The search seeks, among 12 crystals of two elements, one with a volume per atom of 10.89 Å³ to within 0.80 Å³, calculating each candidate in turn with BLYP+D3 in VASP.

The mean atomic mass of each candidate is already known:

```
candidate,structure,mean atomic mass (u)
Mg3Sb2,P-3m1,63
SnO2,rutile,50
InTe,rock salt,121
TaSe2,CdI2 type,113
MgTe,wurtzite,76
PtS2,CdI2 type,86
NdTe,zinc blende,136
ZnS,wurtzite,49
HfSi2,Cmcm,78
SiC,P6_3mc,20
PbSe,rock salt,143
VS2,CdI2 type,38
```

In earlier results for crystals of two elements, those with a higher mean atomic mass mostly showed a larger volume per atom. Candidates are chosen with this in mind.

The first candidate, HfSi2, gives a volume per atom of 16.37 Å³. The value is too high. Mg3Sb2 is calculated next, because its mean atomic mass of 63 u is lower. The result is 26.43 Å³. Mg3Sb2 moves the result away from the target, so more than mean atomic mass matters. To lower the result, SiC, with a lower mean atomic mass of 20 u, is calculated next: 10.58 Å³. The search ends here, as this crystal fulfils the requirement.